Problem: from 15 crystals that contain barium, find a crystal with a formation energy of -2.45 eV/atom (tolerance 0.09 eV/atom). The formation energy is computed with MACE-MPA-0 in MACE for one candidate at a time.

The table below gives the volume per atom of every candidate, taken from earlier calculations.

```json
[
  {"candidate": "Ba2Te3", "structure": "I4_1md", "volume per atom (Å³)": 40.3},
  {"candidate": "BaNaSnBiO6", "structure": "F-43m", "volume per atom (Å³)": 14.8},
  {"candidate": "Ba2Sr2HfTi2NbO12", "structure": "P-4m2", "volume per atom (Å³)": 13.6},
  {"candidate": "Ba2SrZr2SnO9", "structure": "P3m1", "volume per atom (Å³)": 14.9},
  {"candidate": "BaSrZrHfO6", "structure": "P4mm", "volume per atom (Å³)": 14.8},
  {"candidate": "BaSrHfSnO6", "structure": "P4/nmm", "volume per atom (Å³)": 14.4},
  {"candidate": "Ba2SrZrTi2O9", "structure": "Cmmm", "volume per atom (Å³)": 13.6},
  {"candidate": "Ba3ZnP2Te", "structure": "P4/mmm", "volume per atom (Å³)": 37.0},
  {"candidate": "BaCaNb2O6", "structure": "Pmm2", "volume per atom (Å³)": 13.8},
  {"candidate": "BaS2", "structure": "Immm", "volume per atom (Å³)": 31.9},
  {"candidate": "Ba4ZrHf2TiO12", "structure": "I4/mmm", "volume per atom (Å³)": 14.6},
  {"candidate": "Ba2AlOsS6", "structure": "Fm-3m", "volume per atom (Å³)": 22.0},
  {"candidate": "Ba2ZrSnO6", "structure": "Fm-3m", "volume per atom (Å³)": 15.0},
  {"candidate": "BaSn2PbO6", "structure": "Amm2", "volume per atom (Å³)": 14.5},
  {"candidate": "Ba2NbPbO6", "structure": "P4/mmm", "volume per atom (Å³)": 16.2}
]
```

Earlier results for crystals that contain barium show that those with a larger volume per atom mostly have a higher formation energy. This guides the choice of candidates.

The calculation for Ba2AlOsS6, the first candidate, gives a formation energy of -0.95 eV/atom. The last value is too high. Choosing a smaller volume per atom leads to Ba2Sr2HfTi2NbO12, with a volume per atom of 13.6 Å³, which gives -3.25 eV/atom. From a linear estimate, the target corresponds to a volume per atom of roughly 16.5 Å³. We therefore calculate Ba2NbPbO6, whose volume per atom of 16.2 Å³ is nearest to this, and obtain -2.44 eV/atom. Since this value is within the tolerance of the target, the crystal is the one sought, found after three runs.